The task: find, among 10 crystals of space group P-3m1, a crystal whose elastic constant C12 is 28 GPa within 5 GPa. We run PBE in SIESTA, one candidate at a time.

Earlier calculations give the mean nearest-neighbour distance of each candidate. The table below lists them.

| candidate | mean nearest-neighbour distance (Å) |
|---|---|
| Cs4In3TlI8 | 3.6599 |
| ReMoP2 | 2.4521 |
| ZnGa2Pt | 2.5942 |
| Ta2Mo | 2.7826 |
| NaLiTa2O4 | 2.1766 |
| ScTaS2 | 2.5595 |
| Mg3As2 | 2.7051 |
| BaCd2Sb2 | 3.0388 |
| KTlCl2 | 3.1797 |
| Cs4InTl3I8 | 3.6675 |

We can use what is known for crystals of space group P-3m1. In earlier results, those with a larger mean nearest-neighbour distance mostly had a lower elastic constant C12, so that is how we pick.

Starting with ReMoP2, we get 146 GPa.

Since that is too high, we choose KTlCl2, with a larger mean nearest-neighbour distance of 3.1797 Å, and obtain 18 GPa.

Fit a straight line to the last two results and the target falls at a mean nearest-neighbour distance of roughly 3.1229 Å. We take BaCd2Sb2, with 3.0388 Å, and get 27 GPa.

That matches the target 28 GPa within the tolerance, so this is the crystal we wanted.